Locating the shear strain between [11-20] and [0001] at which B6Sb5P (P31m) attains a required maximum zone-centre phonon frequency without LO shift

We sought the shear strain between [11-20] and [0001] at which the maximum zone-centre phonon frequency without LO shift of B6Sb5P (P31m) reaches 693.0 cm⁻¹, within 0.4 cm⁻¹, using r2SCAN calculations in the unnamed code. Runs are available at 0, +1.5, +3 and +4.5 % and at no other settings.

The first run, at 0 %, gives 687.7 cm⁻¹.

Since the first run was made at an extreme setting and the value obtained was too low, the remaining settings all lie on one side. Of these, +1.5 % is the next, and it gives 690.4 cm⁻¹.

A linear estimate based on the last two points places the target near +2.9 %. We therefore ran at +3 %, the closest setting available, and obtained 693.1 cm⁻¹.

This meets the target within the tolerance, and the search is therefore complete.